The task: find the pressure that gives NaLaSn2O6 (Fm-3m) a band gap of 1.92 eV, within 0.04 eV. We calculate with PBE in FLEUR. Before these calculations we relax all structures with r2SCAN. The runs exist for 0, 2.5, 5, 7.5 and 10 GPa, and for no other settings.

We begin with 0 GPa. This gives 1.75 eV.

With the first run placed at the extreme end of the range and its result too low, the search could only move in one direction. 2.5 GPa was therefore tried next, giving 1.94 eV. This lies within the tolerance of the target, so the search ends.